### Determination of the biaxial strain in the (001) plane that gives EuNi2As2 (I4/mmm) the required density

At which biaxial strain in the (001) plane does EuNi2As2 (I4/mmm) attain a density of 8.189 g/cm³, within a tolerance of 0.010 g/cm³? Calculations with PBE in VASP are used to answer this. The set of admissible settings is restricted to -1.6, -0.8, 0, +0.8 and +1.6 %.

The search begins at +0.8 %, where the result is 8.075 g/cm³. At this stage the result is too low. It is known that stretching a crystal usually lowers its density. The search therefore moves to -0.8 %, where the calculated value is 8.190 g/cm³.

This value agrees with the target of 8.189 g/cm³ within the tolerance, so no further run is required. The setting at which the value would equal 8.189 g/cm³ exactly is, by interpolation, about -0.786 %.